Matching a set maximum zone-centre phonon frequency without LO shift within a group of crystals of space group P4/nmm

Goal: a maximum zone-centre phonon frequency without LO shift of 506.7 cm⁻¹ ± 20.0 cm⁻¹ among 13 crystals of space group P4/nmm. Candidates are calculated one by one (MACE-MPA-0, MACE). Known bulk moduli of the candidates, from earlier calculations:

| candidate | bulk modulus (GPa) |
|---|---|
| NbMoC | 280.9 |
| LaCrSi | 54.6 |
| LaAgBiSb | 60.4 |
| HfTaC2 | 331.5 |
| GdAuSb2 | 70.7 |
| EuAgPdAs2 | 69.5 |
| BaMgGa | 24.1 |
| Zn3SiO5 | 147.5 |
| KLaGeO4 | 99.5 |
| BaIrGe | 26.6 |
| TiNiSi | 160.9 |
| TiVN | 212.5 |
| NaGaSi | 30.2 |

Earlier results for crystals of space group P4/nmm show that those with a higher bulk modulus mostly have a higher maximum zone-centre phonon frequency without LO shift. This guides the choice.

1. The first run, for HfTaC2, gives 635.5 cm⁻¹.
2. Too high. Next is TiVN, whose bulk modulus is lower (212.5 GPa). Result: 592.2 cm⁻¹.
3. To come down, the search turns to a lower bulk modulus: TiNiSi (bulk modulus 160.9 GPa) yields 375.3 cm⁻¹.

After three runs, the search ends without a match for 506.7 cm⁻¹. By the results and the guiding rule, the bulk modulus should fall between 160.9 GPa and 212.5 GPa. No untried candidate has a bulk modulus there. The nearest result was that of TiVN, at 592.2 cm⁻¹.